You vary the biaxial strain in the (111) plane for CdS (zinc blende) until its mean nearest-neighbour distance comes to 2.5358 Å within 0.0010 Å. The calculations run in GPAW with revPBE+D3(BJ). For this task, you pick your runs from -1, 0, +1 and +2 % and from nothing else.

You start at −1 % and obtain 2.5136 Å. The current value is too low. From physics we know that stretching a crystal usually moves its atoms apart, so 0 % is the sensible next choice. It yields 2.5218 Å.

A straight line through the last two runs reaches the target at about +1.7 %. The nearest available setting is +2 %, which gives 2.5362 Å. That meets the target within the tolerance. The search ends here, after three runs.